Among 8 crystals of space group R3m that contain selenium, we seek one with a lattice parameter c of 28.5149 Å within 0.2000 Å. The calculations use PBEsol+D3(BJ) as implemented in VASP 6.6.1, one candidate at a time. Each candidate is listed with its known mean atomic mass.

```
candidate  mean atomic mass (u)
AlAgSe2                    73.2
Hg2TeSe                   151.9
LiAlSe2                    48.0
AlCuSe2                    62.1
In2SeS                     85.2
BiSbTe2Se                 133.0
In2TeSe                   109.1
Al2TeSe                    65.1
```

The choice of candidates follows a trend in earlier results for crystals of space group R3m that contain selenium. There, a higher mean atomic mass mostly comes with a larger lattice parameter c.

Our first candidate, LiAlSe2, yields 19.6257 Å. The result undershoots. A higher mean atomic mass should help, so we take BiSbTe2Se (133.0 u). It returns 28.6229 Å. This crystal is therefore the one sought, and the search ends.